### Finding a match in minimum direct gap among crystals of space group R3

The goal is to find, among 10 crystals of space group R3, a crystal whose minimum direct gap is 1.76 eV to within 0.10 eV. The minimum direct gap was computed with PBE in GPAW 26.7.0, candidate by candidate.

For each candidate, the formation energy is already available from earlier calculations:

```json
[
  {"candidate": "BaHfAl2O6", "formation energy (eV/atom)": -2.91},
  {"candidate": "ZnCdGe2O6", "formation energy (eV/atom)": -1.47},
  {"candidate": "MgGeSn2O6", "formation energy (eV/atom)": -1.65},
  {"candidate": "Al8AsP7", "formation energy (eV/atom)": -0.45},
  {"candidate": "BaHfFe2O6", "formation energy (eV/atom)": -2.15},
  {"candidate": "MgCdPb2O6", "formation energy (eV/atom)": -1.26},
  {"candidate": "Li3SI", "formation energy (eV/atom)": -1.28},
  {"candidate": "LaY3O6", "formation energy (eV/atom)": -3.50},
  {"candidate": "LaScBi2O6", "formation energy (eV/atom)": -2.27},
  {"candidate": "MgHfZnSiO6", "formation energy (eV/atom)": -2.55}
]
```

For crystals of space group R3, earlier results suggest that those with a higher formation energy mostly have a smaller minimum direct gap. That helps narrow down which candidate to try.

1. I started with BaHfAl2O6, which gives 4.33 eV.
2. Since the result is above the target, I picked a crystal with a higher formation energy, ZnCdGe2O6 with -1.47 eV/atom, and got 1.78 eV.

This one meets the target of 1.76 eV, so the search ends here after two runs.